Which of 10 crystals that contain oxygen has a density of 4.24 g/cm³, within 0.09 g/cm³? The density is calculated for one candidate at a time, with r2SCAN in the unnamed plane-wave code.

The candidates and their known mean atomic mass are as follows.

```
candidate  structure  mean atomic mass (u)
Ti2ZnGeO6         R3                  33.0
Y2TaP3O         Immm                  66.8
ScInO3           R-3                  41.6
SrTiO3          Amm2                  36.7
CdO         P4_2/mmc                  64.2
NaInW2O8          P2                  52.8
Al3GaO6           Cm                  24.7
YGa2InO6       P-3m1                  43.9
YAuO2           R-3m                  79.5
ScGa2InO6      P-3m1                  39.5
```

The choice is guided by earlier results for crystals that contain oxygen, which show that those with a higher mean atomic mass mostly have a higher density. The search opens with Ti2ZnGeO6. Its density is 4.95 g/cm³. Too high. We move to a lower mean atomic mass and take Al3GaO6, whose mean atomic mass is 24.7 u. The result is 4.23 g/cm³. Since this is within the tolerance, this crystal is the one that was looked for.